Goal: a band gap of 1.41 eV (tolerance 0.03 eV) for Al2Ga2InP5 (Imm2), by adjusting the biaxial strain in the (010) plane. Method: revTPSS in VASP. The geometries come from a prior relaxation with LDA. My runs are restricted to a fixed set of settings, namely -3.6, -2.4, -1.2 and 0 %.

I started at -2.4 % and obtained 1.04 eV. The value is below the target. To find the direction, I tried 0 %, which gave 1.42 eV. The result lies within the tolerance of the target, so no further runs are needed.